# Which of the crystals of space group R3 that contain oxygen has the wanted band gap

We searched 8 crystals of space group R3 that contain oxygen for one with a band gap of 3.0 eV, within 0.2 eV, computing the band gap of each candidate in turn with LDA in ABINIT. We took structures that had already been relaxed with PBEsol. Below, each candidate is shown with its known mean atomic mass.

\begin{tabular}{lr}
\hline
candidate & mean atomic mass (u) \\
\hline
Mg2HfSnO6 & 44.2 \\
LiAuIr2O6 & 68.4 \\
LiAgIr2O6 & 59.5 \\
HfZn2SnO6 & 52.4 \\
Li7SbO6 & 19.0 \\
ScAl3O6 & 22.2 \\
Y3AlO6 & 39.0 \\
Sc2AlGaO6 & 28.3 \\
\hline
\end{tabular}

The choice is guided by earlier results for crystals of space group R3 that contain oxygen, in which a higher mean atomic mass mostly came with a smaller band gap.

Starting with ScAl3O6, we obtain 5.1 eV. Too high, so a higher mean atomic mass was needed next. Y3AlO6, with a mean atomic mass of 39.0 u, yields 4.6 eV. The value is above the target, and the next candidate therefore has a higher mean atomic mass. For HfZn2SnO6, with 52.4 u, the result is 2.7 eV. This is too low, so we turned to a crystal with a lower mean atomic mass: Mg2HfSnO6, whose mean atomic mass is 44.2 u, gives 3.4 eV. Taken together, the results so far and the rule guiding the search place the wanted crystal at a mean atomic mass between 44.2 u and 52.4 u, but none of the remaining untried candidates falls in that range. The closest result was that of HfZn2SnO6, at 2.7 eV, so the search ends here after four runs without a match.